For 10 crystals that contain yttrium, the minimum direct gap is computed one by one with HSE06@PBE using GPAW 26.7.0, until a value of 1.806 eV within 0.040 eV is found. The geometries used here had been relaxed with rev-vdW-DF2. For each candidate, the mean atomic mass is available in advance, as shown below.

```json
[
  {"candidate": "YGeSb3Te7 (P3m1)", "mean atomic mass (u)": 118.33},
  {"candidate": "Y2GaBN4 (Pmm2)", "mean atomic mass (u)": 39.30},
  {"candidate": "Y2Ge2Te5 (P-3m1)", "mean atomic mass (u)": 106.79},
  {"candidate": "YAlB2N4 (P3m1)", "mean atomic mass (u)": 24.19},
  {"candidate": "Y2GeSb2Te7 (P3m1)", "mean atomic mass (u)": 115.60},
  {"candidate": "YGaBN3 (Cmcm)", "mean atomic mass (u)": 35.24},
  {"candidate": "Y2Ge2O5 (P-3m1)", "mean atomic mass (u)": 44.79},
  {"candidate": "YInGe2Te5 (P3m1)", "mean atomic mass (u)": 109.67},
  {"candidate": "YGe2SbTe5 (P3m1)", "mean atomic mass (u)": 110.44},
  {"candidate": "Y2Se3 (Pnma)", "mean atomic mass (u)": 82.95}
]
```

For crystals that contain yttrium, a smaller minimum direct gap has mostly been found together with a higher mean atomic mass in earlier results, and candidates are chosen on this basis. Starting with Y2GaBN4, the result is 1.271 eV. As the value lies below the target, YAlB2N4 is selected, having a lower mean atomic mass of 24.19 u. It gives 1.984 eV. A straight line through the last two results puts the target at a mean atomic mass of about 27.96 u. Of the candidates left, YGaBN3 comes nearest, at 35.24 u. It gives 1.795 eV. The crystal looked for is thus identified, its result matching the target of 1.806 eV.